## Tuning the strain along [001] under uniaxial stress to reach a chosen volume per atom for Si7SnC8 (Cm)

Task: find the strain along [001] under uniaxial stress that gave Si7SnC8 (Cm) a volume per atom of 10.82 Å³, to within 0.02 Å³. The calculations were done with PET-OMat-S in UPET. Calculations were limited to the settings -4.5, -3, -1.5 and 0 %.

The search started with a run at 0 %, which gave 11.16 Å³. The result so far was too high. Since stretching a crystal usually gives it more volume, the next run used -3 %, which gave 10.94 Å³. From the last two runs, a linear estimate put the target at about -4.6 %. The nearest setting we could use was -4.5 %. It gave 10.83 Å³. This was within the tolerance of the target, and the search ended after three runs.